# Matching a desired Young's modulus within a set of crystals of three elements

The question here is which of 11 crystals of three elements has a Young's modulus of 113 GPa, to within 8 GPa. I calculated the Young's modulus of the candidates one after another with SevenNet-0, using SevenNet. Table 1 lists the volume per atom of each candidate, taken from earlier calculations.

| candidate | structure | volume per atom (Å³) |
|---|---|---|
| Mg3N2O8 | P2_1/c | 11.1 |
| In2SbAs | P-4m2 | 33.0 |
| TiGa3N4 | Pm-3m | 9.8 |
| Te2SO9 | Cmmm | 13.5 |
| GeSn4C3 | P-43m | 18.8 |
| Ta2NbSi6 | C222 | 14.7 |
| Co6WMo | P-6m2 | 11.6 |
| Zn3CdS4 | P-43m | 21.6 |
| PdPtSi | half-Heusler | 15.7 |
| ZrZnO3 | R3c | 12.1 |
| Zn3CdTe4 | P-43m | 31.1 |

I chose candidates using a trend seen in earlier results for crystals of three elements: those with a larger volume per atom mostly have a lower Young's modulus.

My first calculation was for In2SbAs, giving 36 GPa. Since the result is below the target, the next candidate was Zn3CdS4, with a smaller volume per atom of 21.6 Å³. This gave 69 GPa. With the result too low, I selected PdPtSi, which has a smaller volume per atom of 15.7 Å³. It yielded 113 GPa. This crystal is therefore the one I was looking for.